**Finding the biaxial strain in its plane that gives Ta4MoS10 (single layer) a chosen mean nearest-neighbour distance**

At what biaxial strain in its plane does the mean nearest-neighbour distance of Ta4MoS10 (single layer) reach 2.4719 Å, to within 0.0006 Å? We answer this with CHGNet 0.3.0 calculations in the chgnet package. Calculations are available only at 0, +0.8, +1.6 and +3.2 %, so the answer has to be one of these settings.

At 0 %, the starting point, the result is 2.4596 Å. With the value too low, the relevant fact is that stretching a crystal usually moves its atoms apart. Accordingly the next run uses +1.6 %, giving 2.4654 Å. Fitting a straight line to the last two runs puts the target at about +3.39 %. We take +3.2 %, as close as we can get, and find 2.4717 Å. This lies within the tolerance, so 2.4719 Å counts as reached after three runs in total.